The ionisation energy of Sn2SeS3 (single layer) was to be brought to 7.007 eV, within 0.020 eV, by choosing the strain along a shortest lattice vector under uniaxial stress. Each run used HSE06 in VASP. Structure relaxation had been done earlier with r2SCAN. Runs were possible only at 0, +1.5, +3 and +6 %.

The first run, at 0 %, gave 6.769 eV. Run 1, at the end of the range, fell short of the target. The search therefore continued on the one remaining side with +1.5 %, which gave 6.891 eV. A straight line through the two latest runs gave about +2.9 % for the target, so the next run was at +3 %, the closest available. It gave 7.002 eV. The tolerance was met at this point, and the search for 7.007 eV was complete.